Task: find the biaxial strain in its plane at which the band gap of WMoS4 (single layer) reaches 1.49 eV, within 0.03 eV. Calculations use PBE in VASP 6.6.1. The search is confined to -1.5, -0.75, 0, +0.75 and +1.5 %, since runs are possible at these settings only.

The initial calculation is made at -0.75 % and returns 1.78 eV. Above target. A run at 0 % is added to determine the direction and returns 1.71 eV.

The last two runs, joined by a straight line, point to roughly +2.36 %. Run at +1.5 %: 1.39 eV. A straight line through the last two runs reaches the target at about +1.03 %. The nearest available setting, +0.75 %, gives 1.56 eV. Between +0.75 % and +1.5 % there is no further setting to try, and the target of 1.49 eV sits between their results without either being close enough. The nearest value is 1.56 eV, from +0.75 %. Interpolation between the two points puts the target at about +1.06 %.

The runs described above are listed below in the order in which they were carried out.

<table>
<tr><th>strain (%)</th><th>band gap (eV)</th></tr>
<tr><td>-0.75</td><td>1.78</td></tr>
<tr><td>0</td><td>1.71</td></tr>
<tr><td>1.5</td><td>1.39</td></tr>
<tr><td>0.75</td><td>1.56</td></tr>
</table>